## A crystal with the target volume per atom among crystals that contain tungsten

I looked for a crystal among 10 crystals that contain tungsten whose volume per atom is 12.58 Å³, allowing 0.10 Å³ either way, using r2SCAN in GPAW 26.7.0 on one candidate at a time. For each candidate the table gives the known mean atomic mass.

```
candidate  structure  mean atomic mass (u)
W2MoSi5Ge         Cm                    75
ZrW3Si8         Amm2                    72
WO3           P4/ncc                    58
MgWN2       P6_3/mmc                    59
ReW3            Immm                   184
Nb2WMo2         R-3m                   112
Sr2MgWO6      P4/mcc                    48
Cu12W           Im-3                    73
Sr2CaWO6        I4/m                    50
TaWSi3Ge          Cm                    87
```

Earlier results for crystals that contain tungsten show that those with a higher mean atomic mass mostly have a larger volume per atom. I use this to guide the choice. The first candidate is Nb2WMo2, and its volume per atom comes out as 16.58 Å³. To bring the value down I go to a lower mean atomic mass: Sr2MgWO6 at 48 u gives 12.56 Å³. This crystal meets the target within the tolerance, and I stopped after two runs.